## Finding the thickness of a film with (11-20) faces that gives Nb2WCN2 (P3m1) a chosen density of states near the Fermi level

The aim is to find the thickness of a film with (11-20) faces at which Nb2WCN2 (P3m1) has a density of states near the Fermi level of 0.571 states/eV per atom, within 0.008 states/eV per atom. The runs use r2SCAN in the unnamed code. The calculations used structures relaxed beforehand with PBE. Calculations are available only at 4.4, 5.9, 7.4 and 8.8 Å.

At 8.8 Å, the first result is 0.492 states/eV per atom. A result that is too low at an extreme setting leaves settings on one side only. The search therefore continued with 5.9 Å. This run gave 0.572 states/eV per atom. The result lies within the tolerance. No further runs were needed.